## Target maximum zone-centre phonon frequency without LO shift of Cu3AgO2 (R-3m) reached through the pressure

The pressure at which the maximum zone-centre phonon frequency without LO shift of Cu3AgO2 (R-3m) reaches 643 cm⁻¹, within 6 cm⁻¹, is sought by calculations with PBEsol in VASP 6.6.1. Calculations are available for 0, 4, 8 and 16 GPa only.

A first run at 0 GPa gives 626 cm⁻¹.

The first run was made at the extreme setting and gave a value that is too low, so only settings on one side remain. The next run, at 4 GPa, gives 640 cm⁻¹. The target of 643 cm⁻¹ is met within the tolerance, and the search is stopped.